# How I found the pressure for a chosen minimum direct gap in Na3Sb (P6_3/mmc)

I wanted to find the pressure at which Na3Sb (P6_3/mmc) has a minimum direct gap of 1.88 eV, give or take 0.04 eV, and used GLLB-SC in GPAW to get there. Before these calculations, the geometries had already been relaxed with r2SCAN. I can only run the calculations at 0, 2, 4, 6 and 8 GPa, so the answer has to come from one of those settings.

I started at 4 GPa and got 2.40 eV. The value is above the target, and with a single point I can't tell the direction, so I tried 6 GPa next, which gives 2.60 eV.

A linear estimate from the last two runs gives roughly −1.2 GPa, so the next run was at 0 GPa, the closest I can do, with 1.89 eV. This is close enough to 1.88 eV, so no further runs were needed.